Finding a crystal with a set volume per atom among crystals of space group Pmma

Among 14 crystals of space group Pmma, which reaches a volume per atom of 15.94 Å³ to within 0.40 Å³? UPET 0.3.1 calculations with PET-OMat-S, one candidate at a time, will tell.

The mean atomic mass of each candidate is already known:

| candidate | mean atomic mass (u) |
|---|---|
| TeSeO6 | 38 |
| IrW | 188 |
| RhW | 143 |
| CuAuSn2 | 124 |
| TiPt | 121 |
| FeNi2Pt | 92 |
| FeNi | 57 |
| CoNiAs2 | 67 |
| TiNbSi4 | 42 |
| CrWN2 | 66 |
| AuTe2I | 145 |
| HfIrSi2 | 107 |
| NbPt | 144 |
| CoW | 121 |

Guide for the choice: in earlier results for crystals of space group Pmma, the volume per atom was mostly larger where the mean atomic mass was higher. The first candidate is TiNbSi4, with a volume per atom of 14.74 Å³. The result is below the target. We move to a higher mean atomic mass and take FeNi (57 u), which gives 11.21 Å³. FeNi breaks the rule of thumb: its result lies further from the target, so more than the mean atomic mass plays a part. Since that is too low, HfIrSi2, with a higher mean atomic mass of 107 u, is next. Result: 16.00 Å³. This crystal is the one sought, and the search ends here.